The aim here is to find the pressure for which RbPbI2Br (Pmmm) has a minimum direct gap of 2.33 eV, to within 0.07 eV. Calculations were carried out with VASP 6.6.1 at the r2SCAN level. Runs are available at 0, 1.5, 3 and 6 GPa and at no other settings.

Starting at 0 GPa, we obtain 2.62 eV. Since the first run was made at an extreme setting and the value obtained was too high, the remaining settings all lie on one side. Of these, 1.5 GPa is the next, and it gives 2.58 eV. The last step went in the right direction but not far enough, so the next run was made further on, at 6 GPa. It gives 2.17 eV. A straight line through the last two runs reaches the target at about 4.2 GPa. The nearest available setting is 3 GPa, which gives 2.52 eV. Settings 3 GPa and 6 GPa are adjacent among those available, and the target of 2.33 eV lies between their results, yet neither result falls within the tolerance. The closer of the two is 6 GPa, with 2.17 eV. A linear interpolation between the two results reaches the target at about 4.6 GPa.